**The search for a specified volume per atom among crystals of space group P-4m2**

Among 12 crystals of space group P-4m2, we seek one with a volume per atom of 38.49 Å³ (within 0.60 Å³). Candidates are calculated singly, with PBE in VASP 6.6.1, until one meets this. The candidates, with their known mean atomic mass, are listed in the following table.

```
candidate  mean atomic mass (u)
GaP2                       43.9
HgCdSe2                   117.7
BaTa3O2                   118.7
Cd3Te5                    121.9
Na3LaN2                    39.3
Zr2Si2C                    50.1
CdHgS2                     94.3
AlBBi2                    113.9
Be4Se3                     39.0
Zr2Si3                     53.3
AgRuS2                     68.3
Ge3Te2O                    81.5
```

Among crystals of space group P-4m2, a higher mean atomic mass has mostly gone together with a larger volume per atom in earlier results, and this is used to choose among the candidates. For the first candidate, CdHgS2, the volume per atom comes out at 26.41 Å³. That is too low, so the next candidate is a crystal with a higher mean atomic mass: Cd3Te5, whose mean atomic mass is 121.9 u. It gives 38.23 Å³. This crystal is therefore the one we were looking for, and no further candidates need checking.